This memo records a search for the biaxial strain in the (0001) plane at which Co2Ni3Cu2 (R3m) reaches a density of states near the Fermi level of 0.989 states/eV per atom, give or take 0.005 states/eV per atom. All runs use AM05 in VASP 6.6.1. All structures used here had already been relaxed with PBE. My runs are limited to -3, -2, -1 and 0 %.

A first calculation at 0 % yields 1.066 states/eV per atom. The first run was at the end of the setting range, and its value was too high. With only one direction left, I moved to −1 %, which gave 1.035 states/eV per atom. Since the change went the right way but fell short, the next setting is −2 %, further along. Result: 1.006 states/eV per atom. A straight line through the last two runs reaches the target at about −2.6 %. The nearest available setting is −3 %, which gives 0.979 states/eV per atom. The search ends without a match. Between the neighbouring settings −3 % and −2 % the result crosses 0.989 states/eV per atom, but neither run is within tolerance. I record −3 % as the closest, with 0.979 states/eV per atom, and estimate by straight-line interpolation that 0.989 states/eV per atom would be reached at about −2.6 %.